**Screening crystals that contain boron for a target minimum direct gap**

Among 12 crystals that contain boron, one with a minimum direct gap of 1.03 eV, within 0.10 eV, is sought. The minimum direct gap is obtained with PBE in VASP 6.6.1, one candidate per run. The table lists the formation energy of each candidate, taken from earlier calculations.

| candidate | structure | formation energy (eV/atom) |
|---|---|---|
| YScB2N4 | Cm | −0.90 |
| BSbO4 | P3_121 | −1.60 |
| B2SbN3 | Cm | −0.37 |
| KBS2 | R3m | −0.22 |
| GaB3P4 | P-43m | −0.20 |
| NbBO4 | I4_1/amd | −2.59 |
| Ba2MgB6O12 | R-3 | −2.66 |
| B4SbP3 | P-43m | −0.10 |
| B2SbP | P3m1 | 0.15 |
| Li2ZrAlBO6 | R3m | −2.49 |
| Ga2B3PN4 | Imm2 | −0.36 |
| Al5BN6 | P3m1 | −1.21 |

The candidates are crystals that contain boron. For such crystals that contain boron, earlier results link a higher formation energy with a smaller minimum direct gap in most cases. The choice relies on this link.

The search starts with Al5BN6, which gives 4.01 eV. The value exceeds the target, so the search moves to a higher formation energy. B2SbP, at 0.15 eV/atom, gives 1.07 eV. This crystal meets the target, which ends the search.